Calculations with GPAW, using MS2, are employed to determine the pressure at which the volume per atom of CaSe (rock salt) equals 24.517 Å³ to within 0.080 Å³. Calculations are, however, available only at 0, 1, 2 and 4 GPa, so the answer must be drawn from these settings alone.

Starting at 0 GPa, one obtains 26.163 Å³.

Because pressure lowers the volume per atom, a value that is too high indicates which side of the range to explore. The next run, at 1 GPa, yields 25.683 Å³.

On a linear estimate, the target should be met at approximately 3.4 GPa. The closest setting on offer is 4 GPa, and there the result is 24.464 Å³.

With the target met to within the tolerance, nothing further is required.